This section looks for a minimum direct gap of 0.903 eV, within 0.070 eV, among 8 crystals of space group C2/m. We compute the minimum direct gap of each candidate separately, with vdW-DF-cx in SIESTA 5.4.2. Before these calculations, the structures were relaxed with a different method, r2SCAN. The mean atomic mass of each candidate is already known. The table lists it.

\begin{tabular}{lr}
\hline
candidate & mean atomic mass (u) \\
\hline
LiCu7O4 & 42.98 \\
InCu7O4 & 51.97 \\
YAl3O6 & 26.58 \\
NaCu7O4 & 44.32 \\
TlCu7O4 & 59.43 \\
Cu7AgO4 & 51.39 \\
Sc4AlGaN6 & 30.05 \\
V2ZnO6 & 29.25 \\
\hline
\end{tabular}

Among crystals of space group C2/m, earlier results link a higher mean atomic mass to a smaller minimum direct gap in most cases. This guides the search.

The first candidate is Sc4AlGaN6. Its minimum direct gap comes out at 1.508 eV. This is too high. So a crystal with a higher mean atomic mass is next: LiCu7O4, with a mean atomic mass of 42.98 u. It gives 0.866 eV. This is the crystal that was looked for. The search took two runs.